# Screening crystals that contain aluminium for a chosen minimum optical phonon frequency

The search covers 14 crystals that contain aluminium, with a minimum optical phonon frequency of 160.3 cm⁻¹, within 5.0 cm⁻¹, as the aim. One candidate at a time is calculated with PET-OMat-S in UPET 0.3.1.

Earlier calculations supply the bulk modulus of the candidates, which the table below collects.

| candidate | structure | bulk modulus (GPa) |
|---|---|---|
| CrAl2FeGe2 | P-4m2 | 106.23 |
| Ti2AlAg | P4/mmm | 106.84 |
| Sc5AlN6 | C2/m | 198.26 |
| Al6As4PN | Pmm2 | 76.82 |
| Al5Ni2Cu2Ir | Cm | 140.02 |
| Nb3AlNiMo3 | Pmm2 | 184.54 |
| TiNbAl10 | P312 | 97.46 |
| Ti2AlMo | P4/mmm | 130.34 |
| Al4Ni4CuIr | Cm | 169.78 |
| Y4AlGa3N8 | P3m1 | 123.41 |
| Al9CuAg2 | P4/mmm | 77.97 |
| AlIn6Sb5As2 | R3m | 40.55 |
| AlGa5Sb6 | P31m | 44.33 |
| Al5Cu5Ru2 | R3 | 132.29 |

Among crystals that contain aluminium, a higher bulk modulus has mostly come with a higher minimum optical phonon frequency in earlier results, which guides the selection.

The search starts with Al5Ni2Cu2Ir, which gives 95.4 cm⁻¹. Since the result is too low, Sc5AlN6 is taken next, with its higher bulk modulus of 198.26 GPa. It gives 159.3 cm⁻¹. The crystal sought is thus found, its value meeting the target of 160.3 cm⁻¹ within the tolerance.